# A target maximum zone-centre phonon frequency without LO shift among crystals of space group P6_3/mmc

We ask which of 12 crystals of space group P6_3/mmc has a maximum zone-centre phonon frequency without LO shift of 409.98 cm⁻¹, within 20.00 cm⁻¹. We compute the maximum zone-centre phonon frequency without LO shift for one candidate at a time with r2SCAN+D3(BJ)-ATM in the unnamed code.

Previous calculations provide the volume per atom for all candidates. The table below collects them.

| candidate | volume per atom (Å³) |
|---|---|
| InSe | 29.87 |
| InS | 26.65 |
| LiO | 7.84 |
| RbScO2 | 16.33 |
| InTe | 36.33 |
| TaS2 | 19.77 |
| AlCuSe2 | 21.65 |
| ScAuO2 | 13.70 |
| AlCuO2 | 9.82 |
| AlCuS2 | 18.27 |
| YCuO2 | 15.20 |
| WSe2 | 20.82 |

In earlier results for crystals of space group P6_3/mmc, a larger volume per atom usually accompanies a lower maximum zone-centre phonon frequency without LO shift. Candidates are chosen with this in mind.

1. Our first candidate, InS, yields 295.21 cm⁻¹.
2. This falls short of the target. The next candidate has a smaller volume per atom. We choose AlCuSe2, with 21.65 Å³, which yields 398.39 cm⁻¹.

This lies within the tolerance, so this crystal is the one looked for.